**Dependence of the band gap of Au8SO3 (P-42m) on biaxial strain in the (001) plane**

The biaxial strain in the (001) plane at which Au8SO3 (P-42m) attains a band gap of 0.42 eV, within 0.01 eV, is sought through calculations with PW91 in VASP. The crystal structures were relaxed beforehand with PBEsol. The runs are restricted to -1.6, -0.8, 0, +0.8 and +1.6 %.

The search starts at 0 %, with 0.46 eV. This is too high, and the direction is not yet known, so a second run is made at −1.6 %, giving 0.38 eV.

A linear estimate places the target at about −0.80 %. The run at the nearest setting, −0.8 %, yields 0.42 eV. This meets the target within the tolerance and concludes the search.

The runs described above are listed below in the order performed.

```
strain (%)	band gap (eV)
0	0.46
-1.6	0.38
-0.8	0.42
```